We searched for the pressure that gave MoP (WC type) a change in volume per atom of −0.922 %, within 0.100 %. The calculations used PET-OMAD-S in UPET. Runs were possible only at 2, 4, 6 and 8 GPa.

A first run at 8 GPa came out at −3.436 %.

The first run had used the setting at one end of the range. Its result was too low. Only settings on one side were left. The next was 4 GPa. It gave −1.804 %.

The linear estimate from the last two runs was about 1.8 GPa. The nearest setting we could use was 2 GPa. There the value was −0.924 %.

That fell within the tolerance. No further run was needed.